The question is at which shear strain between [11-20] and [1-100] the band gap of Li8SiO6 (P6_3cm) comes to 4.656 eV, within 0.005 eV. It is settled by PBE+D3(BJ) calculations run in GPAW 26.7.0. Before these runs, all structures were relaxed using PBEsol. Possible settings: 0, +1.5, +3 and +4.5 % only.

A first calculation at 0 % yields 4.690 eV. First run at an end of the range: too high. Remaining settings all lie on one side, and +1.5 % is next, with 4.666 eV.

Not far enough yet. The next run, further along at +4.5 %, gives 4.610 eV. With the target between the values at +1.5 % and +4.5 %, the run at +3 % gives 4.639 eV. Search ends without a match. 4.656 eV lies between the results of the neighbours +1.5 % and +3 %, yet both miss the tolerance. +1.5 % comes closest at 4.666 eV, and linear interpolation puts the target near +2.1 %.